The task was to set the biaxial strain in its plane so that PtSeS (single layer) had a mean nearest-neighbour distance of 2.446 Å, within 0.001 Å. Calculations with PET-OMat-S in UPET 0.3.1 answered it. We could run the calculations at 0, +1, +2 and +3 % and at no other settings.

The first run was at 0 %. It gave 2.439 Å. We had a value that was too low. The physics was clear: stretching a crystal usually moves its atoms apart. So +2 % came next. Its result was 2.453 Å. Fitting a straight line to the last two points gave about +1.0 %. At +1 %, the nearest available setting, the value was 2.446 Å. The result was close enough to the target of 2.446 Å. The search ended after three runs.